The aim is to find the biaxial strain in the (001) plane at which CoSi2 (fluorite) has a maximum zone-centre phonon frequency without LO shift of 319 cm⁻¹, within 1 cm⁻¹. The runs were made with SevenNet-0 in SevenNet. Only the settings -3, -2, -1 and 0 % are available for runs.

At −2 %, the first run yields 331 cm⁻¹. This is too high. With only one run, the direction is not yet known, so a second run is made at −3 %. It gives 337 cm⁻¹. Following a straight line through the last two runs, the target lies near 0.0 %. The next run uses 0 %, the nearest setting, and gives 319 cm⁻¹. This meets the target of 319 cm⁻¹ within the tolerance, and no further runs are needed.